Finding the biaxial strain in the (001) plane that gives SiO2 (C222_1) a wanted volume per atom

We determine the biaxial strain in the (001) plane for which the volume per atom of SiO2 (C222_1) equals 15.3 Å³ within 0.1 Å³, and we do so by running PBE calculations in VASP 6.6.1. The calculations are possible at -2.4, -1.2, 0, +1.2 and +2.4 % and at no other setting.

The search starts at 0 %, where the result is 15.7 Å³. The current value is too high, and stretching a crystal usually gives it more volume. The next setting is therefore -1.2 %. It returns 15.4 Å³. This meets the target of 15.3 Å³ within the tolerance, and the search finishes after two runs.